Finding the thickness of a film with (010) faces that gives CaCl2 (Pnnm) the wanted mean nearest-neighbour distance

Goal: the thickness of a film with (010) faces that brings the mean nearest-neighbour distance of CaCl2 (Pnnm) to 2.701 Å, within 0.001 Å. Each run is a calculation with MACE-MPA-0+D3(BJ) in MACE. For reference, the settings that can be run are 9.6, 12.8, 16 and 19.2 Å. Values in between cannot be computed directly.

First run: at 9.6 Å, the value is 2.683 Å.

Only one direction is open now. The first run used the setting at the edge of the range and fell short, so the next run uses 12.8 Å. Its result is 2.692 Å.

Still short of the target in the same direction. The run at 19.2 Å gives 2.706 Å.

The target lies between the results at 12.8 Å and 19.2 Å, so the next run is at 16 Å, between them. It gives 2.701 Å.

This meets the target of 2.701 Å within the tolerance, which ends the search.